**Density of states near the Fermi level among films that contain cobalt**

Which of 10 films that contain cobalt has a density of states near the Fermi level of 0.95 states/eV per atom, within 0.02 states/eV per atom? The density of states near the Fermi level is calculated for one candidate at a time, with PBE in Quantum ESPRESSO 7.5.

Each candidate has a known mean nearest-neighbour distance from earlier calculations. See the table.

| candidate | crystal structure | film | mean nearest-neighbour distance (Å) |
|---|---|---|---|
| Co2SeC(100) | Pmn2_1 | 7.0 Å | 1.932 |
| Al2CoCu(110) | Cmme | 4.2 Å | 2.425 |
| CoRu3(10-10) | – | 9 Å, Co at the surface | 2.580 |
| CoSi2(111) | fluorite | 12.4 Å | 2.301 |
| CoTe2(010) | Pnnm | 15.7 Å | 2.536 |
| Fe2CoNi(100) | I-4m2 | 3.5 Å | 2.362 |
| MnGaCo2(110) | Heusler | 6.1 Å | 2.422 |
| CoRuSi2(100) | P2_1 | 13.8 Å | 2.324 |
| Co2NiSi6(100) | I4/mmm | 5.7 Å | 2.304 |
| CoAuSi2(010) | Pmn2_1 | 11.0 Å | 2.341 |

Among films that contain cobalt, earlier results link mean nearest-neighbour distance and density of states near the Fermi level. A larger mean nearest-neighbour distance mostly means a higher density of states near the Fermi level. We pick candidates on that basis.

We begin with CoAuSi2(010) and get 0.35 states/eV per atom. That is too low. So a crystal with a larger mean nearest-neighbour distance is next: CoRu3(10-10), with 2.580 Å. It gives 1.27 states/eV per atom. Linear estimate for the mean nearest-neighbour distance: about 2.497 Å. Nearest remaining candidate: CoTe2(010), with 2.536 Å. Result: 0.56 states/eV per atom. Answer: none. After three runs, the wanted mean nearest-neighbour distance should fall between 2.536 Å and 2.580 Å. None of the remaining candidates has a mean nearest-neighbour distance in that interval. The nearest result was CoRu3(10-10)'s, at 1.27 states/eV per atom.